### Searching crystals of the Cu3Au type for a wanted transverse speed of sound

Here the candidates are 12 crystals of the Cu3Au type, and the target is a transverse speed of sound of 2.096 km/s within 0.100 km/s. We compute it with LDA in VASP for one crystal at a time.

Earlier calculations give the volume per atom of each candidate, as listed in the table below.

```
candidate  volume per atom (Å³)
LaSn3                     25.93
Ag3Hg                     17.02
Mn3Fe                      9.96
YAl3                      18.39
NiPt3                     13.76
AlCo3                     10.38
Fe3Au                     12.26
HfAl3                     16.29
YPb3                      26.95
Al3Co                     12.99
ZnPt3                     14.34
VZn3                      12.89
```

Earlier results for crystals of the Cu3Au type show that those with a larger volume per atom mostly have a lower transverse speed of sound. We use this to decide which candidate to try next.

1. The first calculation, for Al3Co, gives 3.949 km/s.
2. The value exceeds the target, so LaSn3, with a larger volume per atom of 25.93 Å³, comes next and gives 2.093 km/s.

That makes it the crystal we set out to find.